### Search over strain along [001] under uniaxial stress for a target band gap in HfGeO4 (Cmmm)

The aim here is to find the strain along [001] under uniaxial stress at which HfGeO4 (Cmmm) has a band gap of 1.481 eV, within 0.005 eV. The band gap was calculated with vdW-DF-cx in VASP. The crystal structures used here had been relaxed beforehand with PBE. The setting can take only the values -2.4, -1.6, -0.8 and 0 %, and no other values were available for the calculations.

The search begins at 0 %, with a result of 1.447 eV. Because the first run was made at an extreme setting and its value came out too low, the search can move in one direction only. With -0.8 %, the result is 1.483 eV. This is within the tolerance of the target, and the search ends here.